To find the biaxial strain in the (0001) plane that brings the mean nearest-neighbour distance of CuAu2 (P-3m1) to 2.6602 Å within 0.0009 Å, runs with PBE+D3(BJ) in CP2K are made at several settings. Runs could be performed at -0.75, 0, +0.75 and +1.5 % and at no other settings.

At 0 %, the first run yields 2.6575 Å. With the result too low and no direction yet known, a second run is made at +0.75 %, giving 2.6531 Å. A straight line through the last two runs reaches the target at about −0.46 %. The nearest available setting is −0.75 %, which gives 2.6622 Å. Between −0.75 % and 0 %, which are neighbours among the available settings, the target of 2.6602 Å is crossed, yet both results miss the tolerance. Of these, −0.75 % comes closest at 2.6622 Å. Linear interpolation places the target near −0.43 %.